For W2Mo2Te5Se2S (Cm), the aim is to find the biaxial strain in the (100) plane at which the mean nearest-neighbour distance comes to 2.5990 Å within 0.0020 Å. Calculations with r2SCAN+rVV10, carried out in the unnamed code, settle the matter. The calculations, however, can be carried out only at the settings -2.4, -1.2, 0, +1.2 and +2.4 %, and the answer must therefore be sought among these values.

Starting at -2.4 %, one obtains 2.5670 Å. It is known that stretching a crystal usually moves its atoms apart. With the current value too low, this fixes the side on which the search must continue, and the run with -1.2 % returned 2.5739 Å. On a linear estimate based on the last two runs the target lies at roughly +3.2 %. Of the settings available, +2.4 % comes closest, and there the result is 2.5980 Å. With this value inside the tolerance, the search comes to an end.